We ask which of 11 crystals that contain gallium has a formation energy of −1.05 eV/atom, within 0.10 eV/atom. We compute the formation energy for one candidate at a time with PBE+U in VASP.

The following table lists the volume per atom of every candidate from earlier calculations.

| candidate | volume per atom (Å³) |
|---|---|
| NaCrGa4O8 (Pmna) | 10.80 |
| EuGaAg2 (Pnma) | 22.85 |
| GaTl2CoF7 (Imma) | 15.98 |
| Li2EuGaF7 (Imma) | 12.72 |
| Sr2MnGa3O8 (P2_1) | 14.96 |
| Sr3MnGaO6 (C2/c) | 13.95 |
| Cr3Ga2InO9 (Cmcm) | 11.25 |
| GdGaCo (Pnma) | 21.07 |
| Gd2TmGa8Ag3 (Immm) | 19.42 |
| EuGa3Ru6Ge (P-6m2) | 16.29 |
| Gd6Ga4Pt13 (Im-3m) | 19.31 |

Previous results on crystals that contain gallium indicate that the formation energy is mostly higher where the volume per atom is larger. The search relies on this trend.

We compute GdGaCo first and obtain −0.27 eV/atom. Since the value is above the target, we try Gd6Ga4Pt13, with a smaller volume per atom of 19.31 Å³. This gives −1.04 eV/atom. With this result inside the tolerance, the search identifies this crystal and stops.